Among 10 crystals that contain germanium, one with a minimum direct gap of 2.842 eV (tolerance 0.100 eV) is sought. Each candidate is calculated in turn at the LDA level in GPAW 26.7.0. All calculations used geometries relaxed beforehand with r2SCAN. The table below gives the mean atomic mass for each candidate.

| candidate | mean atomic mass (u) |
|---|---|
| Ge2Bi2Te5 (Cm) | 133 |
| ZnGe2O5 (P-1) | 36 |
| ZrTi2GeO8 (Cm) | 32 |
| Li2CdGeTe4 (I-42m) | 89 |
| ZrGe5Pb4 (I-4) | 128 |
| SiGe5 (I-4m2) | 65 |
| Si5Ge (Cm) | 36 |
| Zn3SiGe2N6 (C2/m) | 38 |
| HfSi2GeO8 (C2) | 36 |
| SiGeO4 (Pnc2) | 27 |

Earlier results for crystals that contain germanium show that those with a higher mean atomic mass mostly have a smaller minimum direct gap. This guides the choice of candidates.

The first candidate is Ge2Bi2Te5. Its minimum direct gap comes out as 0.336 eV.

Below target. Next is SiGe5, with a lower mean atomic mass (65 u). Result: 0.318 eV.

The result for SiGe5 does not follow the trend in mean atomic mass. The search is continued with this in mind. Since the value is below the target, SiGeO4 is chosen next for its lower mean atomic mass of 27 u. It yields 3.347 eV.

A straight line through the last two results puts the target at a mean atomic mass of about 33 u. Of the remaining candidates, ZrTi2GeO8 comes nearest (32 u), and it gives 2.882 eV.

This is the required crystal. The search is complete after four runs.